The task is to find, among 13 crystals of space group P4_2/mmc, a crystal with a mean nearest-neighbour distance of 2.34 Å within 0.02 Å. We calculate one candidate after another with PBE, using VASP 6.6.1.

The following table gives the mean atomic mass for each candidate, which is known before the search.

<table>
<tr><th>candidate</th><th>mean atomic mass (u)</th></tr>
<tr><td>KSrN</td><td>47</td></tr>
<tr><td>GeH</td><td>37</td></tr>
<tr><td>LiZnN</td><td>29</td></tr>
<tr><td>PtS</td><td>114</td></tr>
<tr><td>BaCaLuAsO6</td><td>52</td></tr>
<tr><td>CuO</td><td>40</td></tr>
<tr><td>MoH</td><td>48</td></tr>
<tr><td>SnH</td><td>60</td></tr>
<tr><td>BaSrHfTiO6</td><td>55</td></tr>
<tr><td>CuSe</td><td>71</td></tr>
<tr><td>CoO</td><td>37</td></tr>
<tr><td>CuS</td><td>48</td></tr>
<tr><td>PdS</td><td>69</td></tr>
</table>

The choice follows a trend from earlier results. In crystals of space group P4_2/mmc, the mean nearest-neighbour distance is mostly larger when the mean atomic mass is higher.

1. The first candidate is BaCaLuAsO6, and its mean nearest-neighbour distance is 2.09 Å.
2. Since the last value is too low, the next candidate is CuSe, with a higher mean atomic mass of 71 u. We obtain 2.43 Å.
3. We fit a straight line to the last two results and obtain a mean atomic mass of about 66 u for the target. The closest remaining candidate, PdS with 69 u, gives 2.34 Å.

This matches 2.34 Å within the tolerance, so the search ends here after three runs.